This entry tracks a search over thickness of a film with (10-10) faces for GaSb (wurtzite). The target is an ionisation energy of 4.426 eV within 0.020 eV, and each run uses PBEsol in Quantum ESPRESSO. Runs can be done at 3.7, 7.5, 11.2 and 14.9 Å only.

A first run is made at 3.7 Å and gives 4.944 eV. With the starting run at the edge of the range and its value too high, all remaining candidates lie on one side. Result for 7.5 Å: 4.553 eV. The value moved toward the target without reaching it. A run further along, at 11.2 Å, returns 4.481 eV. That step went the right way but not far enough, so the next run goes further, to 14.9 Å. It gives 4.436 eV. That is within tolerance, so the search stops here.